### Cs2SnI6 (Fm-3m): setting the formation energy by varying the share of I replaced by Cl

For Cs2SnI6 (Fm-3m), the share of I replaced by Cl is sought at which the formation energy comes to -1.18 eV/atom (within 0.03 eV/atom). Calculations with PBE in VASP were used for this. Calculations can be carried out at 0, 33.3, 50, 83.3 and 100 % only.

At 100 %, a value of -1.56 eV/atom is obtained. 50 % was taken next, giving -1.29 eV/atom. This follows because the first run, made at an extreme setting, was too low, so only settings on one side were left. The linear estimate based on the last two points is about 30 %. Since 33.3 % is the nearest setting that can be used, it was run next and yields -1.20 eV/atom. This falls within the tolerance, so the search is complete after three runs.